Using PBEsol in VASP 6.6.1, we look for the strain along [110] under uniaxial stress that brings the volume per atom of SrHfO3 (I4/mcm) to 13.31 Å³, with a tolerance of 0.01 Å³. The available settings are limited to -1.5, -0.75, 0, +0.75 and +1.5 %.

At 0 %, the first calculation yields 13.44 Å³.
Our current value is too high, and stretching a crystal usually gives it more volume. The search therefore moves to -1.5 %, which gives 13.31 Å³.
The result is close enough to the target, so we are done after two runs.